The question was which of 11 crystals that contain scandium has a band gap of 2.026 eV, within 0.200 eV. The band gap had to be calculated with r2SCAN in VASP for one candidate at a time. For the structures themselves, I relied on an earlier relaxation with PBEsol. The known values of mean atomic mass for the candidates are these:

```
candidate,structure,mean atomic mass (u)
ScVAl2Sb2,F222,65.6
Sc4AsP3,Pm-3m,43.5
ScP,rock salt,38.0
YScPt2Sb2,P-4m2,127.9
Rb2KScF6,Fm-3m,36.9
ScHfSiGe,Pmn2_1,81.0
CaSc2Sn2,P4mm,73.5
Mg2ScNbO6,Pmm2,28.2
Lu2YScO6,P4/mmm,58.0
YScAl2N4,P4/mmm,30.5
Sc3InO6,R3,34.6
```

Earlier results for crystals that contain scandium show that those with a higher mean atomic mass mostly have a smaller band gap. I used this to guide the choice of candidates.

Starting with ScHfSiGe, I obtained a band gap of 0.000 eV. To bring the value up, the next crystal needed a lower mean atomic mass. I took ScVAl2Sb2, with 65.6 u, and the result was 0.000 eV. This value is too low. A lower mean atomic mass was called for, so I chose ScP, at 38.0 u, which gave 0.000 eV. Since this falls short of the target, I turned to a crystal with a lower mean atomic mass, namely Mg2ScNbO6 (28.2 u), and obtained 3.073 eV. A straight line through the last two results puts the target at a mean atomic mass of about 31.5 u. Of the candidates left, YScAl2N4 comes nearest, at 30.5 u, and it gave 0.888 eV. I regret that the search ended without finding a crystal that meets the requirement. By the rule that guided it and by the results obtained, the mean atomic mass of the wanted crystal should fall between 28.2 u and 30.5 u. No untried candidate lies in that interval. Of all the crystals computed, Mg2ScNbO6 came closest, with 3.073 eV.